We search 14 films that contain arsenic for an ionisation energy of 4.868 eV, within 0.060 eV. One candidate is calculated at a time, with RPBE in GPAW. Before these calculations, all structures had been relaxed with PBEsol.

Below is the band gap for each candidate. These values come from earlier calculations.

| candidate | crystal structure | film | band gap (eV) |
|---|---|---|---|
| AlGa3As2P2(010) | Cm | 9.8 Å | 0.93 |
| K4ZnAs2(11-20) | R-3m | 14.2 Å | 0.48 |
| Cu2AsBr(11-20) | P3m1 | 7.1 Å | 0.26 |
| B2SbAs(11-20) | R3m | 8.9 Å | 0.35 |
| CuAgAs2S2(100) | Pmn2_1 | 5.7 Å | 1.09 |
| Al2SbAs(110) | – | 9 Å, As at the surface | 0.87 |
| AlInAsP(010) | Cc | 4.1 Å | 1.98 |
| In3AsP2(11-20) | P3m1 | 8.4 Å | 1.24 |
| GaInAsN(11-20) | P3m1 | 7.2 Å | 0.31 |
| Al5As2P3(100) | Imm2 | 7.9 Å | 1.35 |
| Mg2AsCl(11-20) | R3m | 6.5 Å | 0.71 |
| AlGa2AsP2(11-20) | P3m1 | 3.9 Å | 1.97 |
| InAs(10-10) | wurtzite | 3.7 Å | 1.59 |
| In2SbAs(11-20) | P3m1 | 8.9 Å | 1.05 |

The choice follows a trend seen in earlier results for films that contain arsenic. When the band gap is larger, the ionisation energy is mostly higher too. We start with GaInAsN(11-20). It gives 4.527 eV. The result is below the target. Next is K4ZnAs2(11-20), whose band gap is larger, at 0.48 eV. It gives 2.780 eV. K4ZnAs2(11-20) goes the wrong way. The band gap alone does not decide the result. We continue. To bring the value up, we pick AlGa2AsP2(11-20), whose band gap of 1.97 eV is larger. This yields 5.407 eV. Linear estimate: a band gap of about 1.66 eV. Nearest remaining candidate: InAs(10-10) (1.59 eV). Result: 4.830 eV. This is the crystal the search looked for.